Among 14 crystals that contain indium, a crystal is sought with an elastic constant C44 of 66 GPa, within a tolerance of 4 GPa. The elastic constant C44 of each candidate is calculated in turn with PBE, using the unnamed code. The candidates, together with their mean nearest-neighbour distances from earlier calculations, are listed below.

| candidate | structure | mean nearest-neighbour distance (Å) |
|---|---|---|
| ScIn3C3 | P6_3/mmc | 2.29 |
| LaIn3 | Cu3Au type | 3.39 |
| Sc3In2N5 | R-3m | 2.28 |
| ScInO3 | R3c | 2.09 |
| InAlSb2 | R3m | 2.74 |
| In4Cu | I4/mmm | 3.05 |
| InAg3 | Cu3Au type | 3.00 |
| Sc2InN3 | I4/mmm | 2.23 |
| In4P3N | R3m | 2.43 |
| InBP2 | P3m1 | 2.14 |
| GaIn2As2P | P3m1 | 2.55 |
| YInN2 | P4/nmm | 2.31 |
| AlGa2In2P5 | I-4m2 | 2.45 |
| AlInO3 | cubic perovskite | 2.01 |

Previous results for crystals that contain indium indicate that the elastic constant C44 is mostly lower where the mean nearest-neighbour distance is larger. This relation informs the selection.

1. For InBP2, the first candidate, the calculation yields 40 GPa.
2. The result lies below the target. A candidate with a smaller mean nearest-neighbour distance is therefore selected, namely AlInO3, at 2.01 Å, and its calculation yields 95 GPa.
3. Drawing a straight line through the two most recent results, the target corresponds to a mean nearest-neighbour distance of approximately 2.08 Å. The closest remaining candidate is ScInO3, at 2.09 Å, which gives 67 GPa.

With this value, the crystal meets the target of 66 GPa and the search is complete after three runs.